### Screening of crystals that contain hafnium by band gap on the k-point mesh

Among 15 crystals that contain hafnium, a crystal with a band gap on the k-point mesh within 0.20 eV of 3.27 eV is sought. Each candidate is calculated in turn with PBE+U, using VASP. Gaps under 0.1 eV are given as zero.

The formation energy of each candidate, known from earlier calculations, is listed below.

| candidate | structure | formation energy (eV/atom) |
|---|---|---|
| HfV4Pb5O15 | Pmm2 | -2.282 |
| Hf2NiO5 | Cmcm | -3.275 |
| GdHf2SiC | Cmcm | -0.375 |
| La3HfMn5O14 | P321 | -2.764 |
| NaHfFeO4 | Pmc2_1 | -2.732 |
| NaHf2FeF11 | C2/m | -3.756 |
| NaEuHf2F11 | I4/m | -4.019 |
| Hf2MnCu2F14 | P1 | -3.227 |
| Ca5HfMn4O15 | R-3m | -2.707 |
| EuHfSe2S | Pnma | -1.954 |
| BaHfFe2O6 | R-3c | -2.698 |
| HfCr4Sn5O15 | Cm | -2.052 |
| Sr3HfCr2O9 | C2/m | -2.999 |
| Gd8Hf2CuSb5 | I422 | -0.702 |
| BaHfNi2O6 | R-3c | -2.299 |

Earlier results for crystals that contain hafnium show that those with a higher formation energy mostly have a smaller band gap on the k-point mesh. This trend guides the choice of candidates. We start with GdHf2SiC, which gives 0.00 eV. This is too low, so a crystal with a lower formation energy is next: BaHfNi2O6, with a formation energy of -2.299 eV/atom. It gives 0.00 eV. Being below the target, this calls for a lower formation energy. NaEuHf2F11, at -4.019 eV/atom, gives 3.19 eV. The crystal matches the target value 3.27 eV within the tolerance, which ends the search.